## Screening crystals of space group P3m1 for a target minimum direct gap

Objective: one of 13 crystals of space group P3m1 with a minimum direct gap of 0.80 eV, to within 0.08 eV. Method: PBEsol in FLEUR, one candidate per run.

For guidance, the already known mean atomic mass of the candidates is tabulated below.

```
candidate  mean atomic mass (u)
Zn5SnS6                    53.2
TiGeC2                     36.1
AlIn2AsP2                  65.6
BeCd2Se3                   78.5
ScCuS2                     43.2
Si3SnC4                    31.4
AlGa3P4                    45.0
Zn3BeSeS3                  47.5
YGaN2                      46.7
BaZn2AsP                   74.8
Cd4SeS3                    78.1
LaYSc2O6                   41.4
AlIn3AsP3                  67.4
```

Candidates are ordered using a trend found earlier for crystals of space group P3m1, in which a higher mean atomic mass mostly goes with a smaller minimum direct gap.

1. Initial candidate: ScCuS2, with 1.48 eV.
2. Since the result is too high, the next candidate has a higher mean atomic mass. Zn5SnS6, with 53.2 u, gives 0.75 eV.

The crystal therefore matches the target of 0.80 eV within tolerance, after two runs.